Strain along [001] under uniaxial stress as a means to set the volume per atom of MnCu2SnS4 (I-42m)

The target is a volume per atom of 20.553 Å³ ± 0.004 Å³ for MnCu2SnS4 (I-42m). The required strain along [001] under uniaxial stress is found from MACE-MPA-0 runs in MACE. The accessible settings are restricted to -1, -0.5, 0, +0.5 and +1 %.

The first run, at 0 %, gives 20.596 Å³. Because stretching a crystal usually gives it more volume, a value that is too high points to −0.5 %. It gives 20.574 Å³. The linear estimate is about −0.98 %. Its nearest available setting, −1 %, returns 20.551 Å³. With this result within tolerance, the search for 20.553 Å³ ends.